This search looks for a work function of 4.615 eV, within 0.070 eV, among 12 films that contain phosphorus, calculating one candidate at a time with PBEsol in VASP.

Earlier calculations give the mean nearest-neighbour distance of each candidate:

| candidate | crystal structure | film | mean nearest-neighbour distance (Å) |
|---|---|---|---|
| GdY2P3(001) | – | 8 Å, Y at the surface | 2.7778 |
| SrSnP(100) | P4/nmm | 8.6 Å | 2.6224 |
| TiMoP2(010) | Imm2 | 8.2 Å | 2.4041 |
| KNi2Sb2P2(100) | Immm | 9.4 Å | 2.4355 |
| RuWP2(010) | Pmn2_1 | 5.8 Å | 2.3905 |
| Ni2P(10-10) | P-62m | 15.1 Å | 2.2117 |
| NiSi2AsP2(010) | – | 11 Å, As at the surface | 2.2725 |
| CaNiAgP2(100) | I-4m2 | 6.1 Å | 2.4400 |
| LiGaAgPTe(110) | – | 10 Å, Ag at the surface | 2.5217 |
| ZrTaNbP3(10-10) | – | 10 Å, Zr at the surface | 2.5265 |
| ZrRuP(10-10) | P-62m | 5.6 Å | 2.4954 |
| SrZrPI(11-20) | R3m | 4.0 Å | 2.7081 |

Among films that contain phosphorus, earlier results link a larger mean nearest-neighbour distance to a smaller work function in most cases. The search uses this.

The search starts with SrZrPI(11-20), which gives 2.771 eV. Below the target. Next is NiSi2AsP2(010), whose mean nearest-neighbour distance is smaller at 2.2725 Å, giving 5.222 eV. The last two results, joined by a straight line, place the target at a mean nearest-neighbour distance of about 2.3804 Å. RuWP2(010), at 2.3905 Å, is nearest and gives 4.710 eV. By a linear estimate from the last two results, the target lies near a mean nearest-neighbour distance of 2.4124 Å. The closest candidate left is TiMoP2(010) (2.4041 Å), which yields 4.626 eV. The search ends here. This crystal meets the target of 4.615 eV.